The goal was to identify which of 13 films with (001) faces that contain boron has a work function of 4.67 eV to within 0.06 eV. For this purpose, the work function was calculated with PBEsol in GPAW, one candidate after another. The table below lists the mean nearest-neighbour distance of each candidate, as known from earlier calculations.

```
candidate      crystal structure                    film  mean nearest-neighbour distance (Å)
MnB(001)                    Pnma                   6.1 Å                                 1.92
CoB(001)                    Pnma                   3.9 Å                                 1.86
Ta3W2B5(001)                   –   8 Å, W at the surface                                 2.05
Ta3Mo2B5(001)                  –  8 Å, Mo at the surface                                 2.05
Cr2MoB3(001)                   –  9 Å, Mo at the surface                                 1.96
TaB(001)                    Cmcm                   4.7 Å                                 2.07
Ni3B2P(001)                    –   9 Å, P at the surface                                 2.00
Fe2MoB4(001)                Immm                   6.3 Å                                 1.94
AlNi3B2(001)                   –  9 Å, Al at the surface                                 2.02
TiB(001)                    Pnma                  11.3 Å                                 2.03
ZrB12(001)                 Fm-3m                   3.7 Å                                 1.75
AlMoB(001)                  Cmcm                   9.3 Å                                 2.14
NbCr2B3(001)                   –  9 Å, Nb at the surface                                 1.95
```

Since earlier results for films with (001) faces that contain boron show that a smaller work function is mostly found where the mean nearest-neighbour distance is larger, the search was directed accordingly. We began with TaB(001), for which the calculation yields 3.97 eV. This is below the target, so we turned to a crystal with a smaller mean nearest-neighbour distance, namely Cr2MoB3(001) (1.96 Å), which gives 4.32 eV. Going by a linear estimate through the last two results, the target lies at a mean nearest-neighbour distance near 1.85 Å. Among the remaining crystals, CoB(001) is closest with 1.86 Å, and it gives 5.34 eV. This is above the target, so we turned to a crystal with a larger mean nearest-neighbour distance, namely NbCr2B3(001) (1.95 Å), which gives 3.82 eV. A straight line through the last two results puts the target at a mean nearest-neighbour distance of about 1.90 Å. Of those left, MnB(001) comes nearest (1.92 Å), and it gives 4.90 eV. A straight line through the last two results puts the target at a mean nearest-neighbour distance of about 1.93 Å. Of the candidates left, Fe2MoB4(001) comes nearest, with 1.94 Å. It gives 4.66 eV. The crystal thus meets the target of 4.67 eV within the tolerance and is the one the search was aimed at.